Using PBEsol+U in the unnamed plane-wave code, I searched for the biaxial strain in the (10-10) plane at which the calculated mean nearest-neighbour distance of ZnCdO2 (P3m1) equals 2.023 Å to within 0.001 Å. Calculations can be carried out only at the following settings: -0.75, 0, +0.75 and +1.5 %.

My first run used +0.75 % and gave a value of 2.020 Å. Given that stretching a crystal usually moves its atoms apart, and that the value so far was too low, the appropriate next setting was +1.5 %. At this setting I found 2.023 Å. The result agrees with the target within the tolerance, and the search was complete after two runs.